**Finding the biaxial strain in the (100) plane that gives FeNi (P4/mmm) a target density**

We look for the biaxial strain in the (100) plane at which FeNi (P4/mmm) has a density of 8.193 g/cm³, within 0.030 g/cm³, using EAM calculations in LAMMPS. Calculations are available only at the following settings: -1.5, 0, +1.5 and +3 %.

We start at 0 % and obtain 8.390 g/cm³. The value so far is too high. Since stretching a crystal usually lowers its density, the next run moves to +3 %, which gives 8.034 g/cm³.

The linear estimate from the last two runs is about +1.7 %. We take +1.5 %, the nearest setting available, and obtain 8.212 g/cm³. Here the result meets the tolerance, and the search ends.